Among 11 films that contain nitrogen, we looked for a crystal whose work function came to 2.95 eV, to within 0.04 eV, running PBEsol in the unnamed plane-wave code for one candidate at a time. Here is the mean nearest-neighbour distance for each candidate, as known from earlier calculations.

| candidate | crystal structure | film | mean nearest-neighbour distance (Å) |
|---|---|---|---|
| Hf2TiN3(100) | P2_1/m | 16.2 Å | 2.1247 |
| Th3Zr2N5(001) | – | 13 Å, Zr at the surface | 2.3088 |
| Hf2Ti2C3N(11-20) | R-3m | 4.7 Å | 2.1373 |
| Ta2CN(110) | Cmc2_1 | 4.1 Å | 2.0828 |
| Th3Sc2N5(001) | – | 13 Å, Sc at the surface | 2.2483 |
| HfN(10-10) | NiAs type | 10.8 Å | 2.2114 |
| VMoN2(11-20) | P-6m2 | 5.6 Å | 1.9871 |
| Hf2NbVN4(010) | Cm | 6.2 Å | 2.0274 |
| ThN(001) | rock salt | 7.7 Å | 2.4981 |
| HfTiNbN3(11-20) | P3m1 | 7.7 Å | 2.0574 |
| Th3Ti2N5(001) | – | 13 Å, Ti at the surface | 2.1885 |

Earlier work on films that contain nitrogen had shown that a larger mean nearest-neighbour distance mostly meant a smaller work function, so we chose accordingly.

The first candidate was Hf2TiN3(100), and its work function came out as 4.00 eV. Since the result was above the target, we moved to a larger mean nearest-neighbour distance and took Th3Zr2N5(001) (2.3088 Å), which gave 2.94 eV. That result met the target, and we were done after two runs.